For Co2NiRuSi8 (P2/m), we search for the biaxial strain in the (001) plane that gives a mean nearest-neighbour distance of 2.331 Å within 0.001 Å. The runs use PET-OMat-S in UPET. Calculations are available only at -1, -0.5, 0, +0.5 and +1 %.

The search begins at +0.5 %, with a result of 2.340 Å. The value so far is too high. Since stretching a crystal usually moves its atoms apart, the next run uses 0 %. It gives 2.337 Å. A linear estimate from the last two runs gives about -1.00 %. We run at -1 %, the closest setting, and obtain 2.331 Å. This value is close enough to 2.331 Å. The search is complete after three runs.